The aim was to find, among 13 crystals of four elements, a crystal whose band gap equals 2.1 eV to within 0.2 eV. Each candidate was calculated in turn using HSEsol in VASP. The structures were not relaxed in this step but had already been optimised with PBEsol. The mean atomic mass of every candidate is known in advance and is given in the following table.

```
candidate            mean atomic mass (u)
KHf2BiO6 (Amm2)                        70
Na2TiMoO6 (R3)                         29
ZnSiAsP (P3m1)                         50
AlIn5Ag6O12 (P-31m)                    60
Zn4CdSe4S (Imm2)                       72
MgZnAl4O8 (F-43m)                      23
ZnCd3SeS3 (R3m)                        72
YScAl4N6 (Pm)                          27
Ba2ZrTiO6 (P4mm)                       51
CdCu2SnTe4 (I-42m)                    109
BaSrZr2O6 (Amm2)                       50
LaTaN2O (Fmmm)                         73
CaZnSi2O6 (C2/c)                       26
```

Among crystals of four elements, earlier results show that a higher mean atomic mass generally goes with a smaller band gap. This trend guided the choice of candidates.

For the first candidate, MgZnAl4O8, the calculation gave 6.2 eV. To lower the value, a candidate with a higher mean atomic mass was selected. LaTaN2O, with 73 u, gave 1.6 eV. Linear estimation from the two most recent results points to a mean atomic mass of about 68 u. Among the remaining crystals, KHf2BiO6, with 70 u, is closest and gave 5.0 eV. The result lies above the target. The next candidate, Zn4CdSe4S, has a higher mean atomic mass (72 u) and gave 2.2 eV. This crystal thus satisfies the target of 2.1 eV and concludes the search.